We calculate the maximum zone-centre phonon frequency without LO shift of 10 crystals of space group C2/m that contain oxygen one by one with PBE in the unnamed plane-wave code until one reaches 626.6 cm⁻¹ within 8.0 cm⁻¹. Each candidate comes with a known mean atomic mass, collected in the table below.

| candidate | mean atomic mass (u) |
|---|---|
| TiNbV2O8 | 31 |
| LaInCu2O4 | 56 |
| Ga2O3 | 37 |
| NbAlO4 | 31 |
| Zr3HfO8 | 48 |
| InCuO | 65 |
| Al2O3 | 20 |
| HfTiO4 | 48 |
| Na2CoSnO4 | 36 |
| In2O3 | 56 |

Earlier results establish a rule that holds for crystals of space group C2/m that contain oxygen: as the mean atomic mass rises, the maximum zone-centre phonon frequency without LO shift mostly falls. This rule steers the search.

We begin with HfTiO4, which gives 760.4 cm⁻¹. This is too high, so we turn to a crystal with a higher mean atomic mass: InCuO, with 65 u, which gives 633.5 cm⁻¹. The result matches the target within the tolerance, which identifies this crystal as the one sought.